Using PET-OMat-S in UPET, we look for the pressure that gives ZrAs (P6_3/mmc) a lattice parameter c of 12.83 Å, within 0.01 Å. Only a discrete set of settings can be examined here, namely 0, 4, 8 and 16 GPa.

At 0 GPa, the starting point, the result is 12.93 Å.

It helps here to recall that pressure usually shortens the lattice parameters. The value obtained so far is too high, so the next run uses 4 GPa, on the side this indicates, and yields 12.83 Å.

With this result inside the tolerance, the search is complete. It took two runs.